At what shear strain between [001] and [110] does the maximum zone-centre phonon frequency without LO shift of CoSi (P2_13) reach 415.39 cm⁻¹, to within 0.60 cm⁻¹? We answer this with calculations using GFN1-xTB in tblite. The setting cannot be varied freely here, because results can be obtained at 0, +1.5, +3 and +4.5 % and at no other values.

Starting at 0 %, we find 411.14 cm⁻¹. The first run sat at the very edge of the available settings, and its value came out too low. That leaves only one direction in which to move, so the next run uses +3 %. The result is 419.07 cm⁻¹. A straight line through the last two runs reaches the target at about +1.6 %. The nearest available setting is +1.5 %, and it gives 415.05 cm⁻¹. This falls within the tolerance, and with it the search ends after three runs in all.